**Searching crystals of space group P4/mmm for a target elastic constant C44**

In this example we had 10 crystals of space group P4/mmm and wanted to find one with an elastic constant C44 of 87.7 GPa, within 0.7 GPa. We calculated the elastic constant C44 with EAM in LAMMPS, one candidate at a time.

The following table shows the volume per atom for each candidate, taken from earlier calculations.

```
candidate  volume per atom (Å³)
Fe2CoPt5                 13.403
Co5Ni2Pt3                12.123
Fe2CoNi5                 11.123
Fe3Pd2Pt                 13.164
NiCu6Pt                  11.634
Fe2CoPd5                 13.656
Fe6PdPt                  12.303
Ni7Au                    11.604
Fe5Co2Pd3                12.578
Co2NiCu                  11.230
```

Our choice was guided by earlier results for crystals of space group P4/mmm. In those, a larger volume per atom had mostly come with a lower elastic constant C44.

The search started with Co5Ni2Pt3. The calculation gave 101.1 GPa. We were above the target. Following the rule of thumb, we tried Fe2CoPt5, whose volume per atom of 13.403 Å³ is larger. The result was 96.9 GPa. Too high. We moved to a crystal with a larger volume per atom and chose Fe2CoPd5, at 13.656 Å³. Its result was 88.3 GPa. This was the crystal we had been looking for, so the search stopped here.